**Finding the biaxial strain in the (001) plane at which Ti8CN3 (C222) reaches a target mean nearest-neighbour distance**

The goal is a mean nearest-neighbour distance of 2.057 Å for Ti8CN3 (C222), within 0.002 Å, by adjusting the biaxial strain in the (001) plane. The runs below were done with PET-MAD-S 1.6 in UPET. Runs can be set up at 0, +1.2, +2.4 and +3.6 %, but not at any setting other than these.

The first run, at 0 %, gives 2.044 Å. The value so far is too low. Since stretching a crystal usually moves its atoms apart, the next setting to try is +1.2 %, which gives 2.056 Å. That is within tolerance of the target, so the search stops here.